**Target band gap of C (diamond): scan over thickness of a hydrogen-capped film with (111) faces**

This search looked for the thickness of a hydrogen-capped film with (111) faces at which C (diamond) had a band gap of 2.62 eV, within 0.02 eV. All runs used PBE in GPAW. Only the settings 4.1, 10.3, 16.5 and 22.7 Å were accessible to the calculations.

We started at 4.1 Å, which gave 3.03 eV.

The first result, obtained at the end of the available range, was too high. Only one direction was left to search, and 16.5 Å was tried next. It gave 2.63 eV. That result was close enough to 2.62 eV, so the search stopped after two runs.